**Target band gap of InP (zinc blende): scan over thickness of a film with (110) faces**

The band gap of InP (zinc blende) was to be brought to 1.33 eV, within 0.02 eV, by choice of the thickness of a film with (110) faces. The runs used r2SCAN in the unnamed code. No runs were possible between or beyond the listed settings, which were 4.2, 10.4, 16.6 and 22.8 Å.

The first run, at 10.4 Å, gave 1.39 eV. The value was too high. With only one run, the direction was unknown, so a second run followed at 4.2 Å, giving 2.09 eV. Since the last step went the wrong way, 22.8 Å, on the opposite side, was tried next. It gave 1.26 eV. The target lay between the results at 10.4 Å and 22.8 Å, so the next run was made at 16.6 Å, between the two. It gave 1.34 eV. This was within the tolerance, and the search ended after four runs.